The question for AlInSbP (Pmm2) is this: at which pressure does its mean nearest-neighbour distance come to 2.5154 Å, within 0.0010 Å? Calculations with PBEsol in VASP 6.6.1 will tell us. We should keep in mind that runs are possible only at 0, 0.5, 1 and 2 GPa.

We begin at 2 GPa, where the calculation yields 2.4947 Å. We know that pressure usually brings the atoms closer together. With the current value too low, this points us toward 0.5 GPa, and the run there gives 2.5148 Å. This meets the target of 2.5154 Å within the tolerance, which brings the search to an end.